The question considered here is which of 13 crystals that contain tantalum has a density of 4.75 g/cm³, within 0.40 g/cm³. The density is calculated for one candidate at a time with MACE-MPA-0 in MACE 0.3.16.

The following table gives the mean atomic mass of every candidate, which is available beforehand:

```
candidate,structure,mean atomic mass (u)
HfTa2Mo2C5,C2/m,79
NaLiTaNbS6,R3,50
ScTaSbP,P6_3mc,95
TaWN2,Pmm2,98
Ta3NbC4,C2/m,85
TaNbC,P-3m1,95
TiTa2Ru3,P-3m1,119
TaAl3Ru2,P4mm,77
TaMoSi2Ge2,I4_1md,80
TaNb2PO10,Pm,40
Hf3Ta,Pmm2,179
SrTaO3,cubic perovskite,63
LiTaF6,R-3,38
```

The choice follows a trend seen in earlier results for crystals that contain tantalum, in which a higher mean atomic mass mostly goes with a higher density.

The first calculation concerns ScTaSbP, and the result is 7.99 g/cm³. As the result exceeds the target, the next candidate should have a lower mean atomic mass. SrTaO3, with 63 u, gives 7.85 g/cm³. Since the value is too high, LiTaF6 is calculated next, its mean atomic mass (38 u) being lower. The result is 3.88 g/cm³. According to a linear estimate, a mean atomic mass of approximately 43 u should meet the target. The nearest of the remaining crystals is TaNb2PO10, whose mean atomic mass is 40 u, and the calculation gives 4.82 g/cm³. The search thus ends with this crystal, whose value matches the target of 4.75 g/cm³ within the tolerance.